Target: a basal-plane lattice thermal conductivity at 300 K of 25 W/(m K) for CaS (rock salt), within 1 W/(m K). Setting: biaxial strain in the (111) plane. Method: PBEsol in Quantum ESPRESSO 7.5. The available settings are limited to -1.6, -0.8, +0.8 and +1.6 %.

The first run, at -0.8 %, gives 30 W/(m K). Since the result is above the target and one run cannot show the way, the next run is at -1.6 %. It comes out at 32 W/(m K). Since the last step made things worse, we switch to +0.8 %, on the opposite side. The result is 25 W/(m K). This result is within tolerance, and the search is done.